We sought the biaxial strain in the (001) plane at which the phonon-limited electron mobility at 300 K normal to the strained plane of BN (zinc blende) reaches 1976.85 cm²/(V s), within 70.00 cm²/(V s), using PBEsol calculations in Quantum ESPRESSO 7.5. For the mobility, the bands were fitted to HSE06 in VASP, and the electron–phonon couplings come from a GGA in Quantum ESPRESSO. Within this study, runs can be made at -2, -1, 0, +1 and +2 % and at no other setting.

At −1 %, the initial calculation yields 1693.98 cm²/(V s). A second run at +1 %, made because the first value was too low and the direction not yet known, yields 554.39 cm²/(V s). Going in the opposite direction, to −2 %, gives 1934.70 cm²/(V s). Since this result is within the tolerance, no further runs were needed. In total, the search took three runs.